We seek the pressure at which PbTiO3 (P4mm) has an effective hole mass of 0.59 mₑ, to within 0.01 mₑ, and determine it with PBE calculations in VASP. Calculations are available only at the following settings: 0, 4, 8 and 16 GPa.

A first calculation at 8 GPa yields 0.45 mₑ. Too low, then. To learn which way the value moves, a second run is made at 0 GPa, yielding 0.60 mₑ. The result meets the target of 0.59 mₑ within the tolerance, which ends the search after two runs.